### A target minimum direct gap among crystals of space group Cm

This record follows a search through 10 crystals of space group Cm for a minimum direct gap of 0.74 eV, within 0.10 eV. Each candidate is calculated in turn with r2SCAN, using VASP. The structures used here are not relaxed with the same method. They were relaxed earlier with PBEsol.

For all candidates the mean atomic mass is already known. It is listed here.

| candidate | mean atomic mass (u) |
|---|---|
| Al5In3Sb4As2P2 | 74 |
| Al4Ga2Sb3As3 | 70 |
| Al7GaN8 | 23 |
| Mg2ZnHgTe4 | 103 |
| MgZnPb3Te5 | 135 |
| Al2GaInN4 | 37 |
| Ge2SnTe2Se | 100 |
| CaMg2CdS4 | 41 |
| Mg2GeSnO6 | 34 |
| AlGaTe3 | 96 |

In earlier results for crystals of space group Cm, the minimum direct gap was mostly smaller when the mean atomic mass was higher. The next candidate is chosen with this in mind.

The search begins with Ge2SnTe2Se, and the result is 0.30 eV. Too low. Moving to a lower mean atomic mass, the search takes Al5In3Sb4As2P2, at 74 u, which returns 0.88 eV. The value is too high, which points to a higher mean atomic mass. The next choice, AlGaTe3 at 96 u, yields 0.79 eV. AlGaTe3 gives 0.79 eV and meets the target. In total we needed three runs.